## Searching among crystals of space group P3m1 that contain carbon for a target elastic constant C12

For a set of 8 crystals of space group P3m1 that contain carbon, the task is to find one with an elastic constant C12 of 110.1 GPa, within 0.6 GPa. Candidates are calculated one by one with PET-OMAD-S+D3(BJ) in UPET.

Earlier calculations provide the formation energy of each candidate, as listed below.

```
candidate	formation energy (eV/atom)
Hf2Si3C5	-0.0997
Si2SnC3	0.1752
Si4SnC5	0.0036
SiSnC2	0.3601
Si5SnC6	-0.0476
Si5PbC6	0.1286
Si5GeC6	-0.1955
TiSi3C4	-0.1837
```

Among crystals of space group P3m1 that contain carbon, a higher formation energy has mostly come with a lower elastic constant C12 in earlier results. The search used this to decide which candidate to try. We start with Si2SnC3, which gives an elastic constant C12 of 96.2 GPa. Too low, so a crystal with a lower formation energy is tried: Si5GeC6, at -0.1955 eV/atom, which gives 116.8 GPa. From a straight line through the last two results, the target should lie at a formation energy of about -0.0749 eV/atom. Hf2Si3C5, at -0.0997 eV/atom, is the nearest of those left and gives 99.0 GPa. A straight line through the last two results puts the target at a formation energy of about -0.1594 eV/atom. Of the remaining candidates, TiSi3C4 comes nearest (-0.1837 eV/atom), and it gives 109.9 GPa. The search stopped here, since this crystal gives the required value within the tolerance.